Among 13 tin-doped crystals, the search looks for a substitution energy of 5.5 eV, allowing 0.1 eV. Each candidate is calculated separately with SevenNet-l3i5 in SevenNet.

Previous calculations provide the following change in volume per atom for the candidates.

```
candidate   crystal structure                                                               defect  change in volume (%)
GaAlAs2                  P3m1                                           Sn-doped, cell of 36 atoms                  1.43
AlGa3InSb5                R3m                                           Sn-doped, cell of 30 atoms                 -0.09
AlGaSbAs                 Pmm2    Sn-doped, −3% biaxial strain in the (001) plane, cell of 32 atoms                  0.24
TiSi2                    Fddd  Sn-doped, +2.4% biaxial strain in the (001) plane, cell of 36 atoms                  1.08
Cs3Sb2Br9               P-3m1                                           Sn-doped, cell of 28 atoms                 -0.82
Al2Ir                  P4/mmm                                           Sn-doped, cell of 24 atoms                 -2.44
AlInSbP                   R3m                                           Sn-doped, cell of 28 atoms                  2.92
GaNO4                     I-4                                           Sn-doped, cell of 24 atoms                  9.74
PbAs2O6                 P-31m                                           Sn-doped, cell of 27 atoms                  1.12
TiNbCo4                 F-43m                                           Sn-doped, cell of 24 atoms                  1.25
PtGe                     Pnma                                           Sn-doped, cell of 32 atoms                  1.26
BPO4                      I-4                                           Sn-doped, cell of 30 atoms                  6.60
Ti3WSi8                  Amm2                                           Sn-doped, cell of 48 atoms                  1.24
```

The search is guided by earlier results for tin-doped crystals, in which a larger change in volume per atom mostly came with a higher substitution energy.

The calculation for Sn-doped PbAs2O6 comes first and yields -0.2 eV.

The value is too low. The candidate Sn-doped BPO4 has a larger change in volume per atom, 6.60 %, and its result is 5.5 eV.

The search ends with this crystal.